Which of these 11 crystals of space group R-3m that contain copper reaches an elastic constant C33 of 243.24 GPa (within 6.00 GPa)? We check one candidate after another with EAM calculations in LAMMPS 22 Jul 2025.

Earlier calculations give the mean nearest-neighbour distance for each candidate:

<table>
<tr><th>candidate</th><th>mean nearest-neighbour distance (Å)</th></tr>
<tr><td>Cu3Pt2</td><td>2.582</td></tr>
<tr><td>CoCu</td><td>2.523</td></tr>
<tr><td>Cu3Pd2</td><td>2.599</td></tr>
<tr><td>Co3Cu</td><td>2.505</td></tr>
<tr><td>Cu3Ag2</td><td>2.619</td></tr>
<tr><td>Co3Ni3Cu2</td><td>2.454</td></tr>
<tr><td>FeCu</td><td>2.553</td></tr>
<tr><td>Ni2Cu5</td><td>2.529</td></tr>
<tr><td>Co2Cu2Ag</td><td>2.534</td></tr>
<tr><td>Al2Cu3Ag3</td><td>2.594</td></tr>
<tr><td>AlCu2Ag</td><td>2.608</td></tr>
</table>

For crystals of space group R-3m that contain copper, earlier results suggest that the mean nearest-neighbour distance and the elastic constant C33 tend to move in opposite directions: a larger mean nearest-neighbour distance mostly means a lower elastic constant C33. That guides which candidate to try. We start with CoCu, which gives 256.44 GPa. That is too high, so we pick a crystal with a larger mean nearest-neighbour distance next: Co2Cu2Ag, whose mean nearest-neighbour distance is 2.534 Å. It gives 237.61 GPa. This crystal meets the target of 243.24 GPa within the tolerance, and the search ends.